Using PBE in GPAW, the formation energy is calculated for candidates from 9 crystals that contain magnesium in turn until one lies within 0.0700 eV/atom of -2.0267 eV/atom. For each candidate, the mean nearest-neighbour distance from earlier calculations is given below.

```
candidate     structure  mean nearest-neighbour distance (Å)
MgO2               R-3m                                1.693
MgCu2Te2          P-4m2                                2.707
LiMg2Ge           F-43m                                2.916
Mg3ZnCdO5          P2/m                                2.146
LiMg2Ag         Heusler                                2.892
MgZnF4          P-42_1m                                2.027
LiMgSb     half-Heusler                                2.761
Li2MgHg         Heusler                                2.869
MgZn5S6            P3m1                                2.363
```

In earlier results for crystals that contain magnesium, the mean nearest-neighbour distance and the formation energy mostly rise together: a larger mean nearest-neighbour distance comes with a higher formation energy. This is used to select candidates.

MgZnF4 is calculated first and gives -2.9012 eV/atom. The value falls short of the target, so the search moves to a larger mean nearest-neighbour distance. MgZn5S6, at 2.363 Å, gives -0.9186 eV/atom. Joining the two most recent results by a straight line indicates a mean nearest-neighbour distance of about 2.175 Å. Among those left, Mg3ZnCdO5 (2.146 Å) lies nearest and gives -2.0187 eV/atom. After three runs, Mg3ZnCdO5 gives -2.0187 eV/atom and meets the target.